**Finding the strain along the line at right angles to a shortest lattice vector under uniaxial stress that gives GaS (single layer) a set minimum direct gap**

Find, with PBE in GPAW 26.7.0, the strain along the line at right angles to a shortest lattice vector under uniaxial stress that gives GaS (single layer) a minimum direct gap of 3.03 eV within 0.01 eV. The geometries come from an earlier relaxation with PBEsol. The available settings are -1.5, -0.75, 0, +0.75 and +1.5 %, and no others.

First, at −0.75 %, the result is 2.96 eV. Too low, but which way to go is not yet known. At +0.75 %: 2.82 eV.

Drawing a straight line through the last two results gives roughly −1.50 %. The closest setting, −1.5 %, yields 3.03 eV. The target of 3.03 eV is met within the tolerance, and the search stops here.